For Co2NiPt (P3m1), we look for the strain along [1-100] under uniaxial stress at which the mean nearest-neighbour distance comes to 2.4841 Å, allowing a deviation of 0.0006 Å. Each run uses EAM in LAMMPS 22 Jul 2025. Calculations are available only at the following settings: -2.4, -1.6, -0.8 and 0 %.

We begin at −1.6 % and obtain 2.4886 Å. So far the result is too high. We know that stretching a crystal usually moves its atoms apart. Following that, the next run uses −2.4 % and yields 2.4842 Å. This is within the tolerance, so the search ends.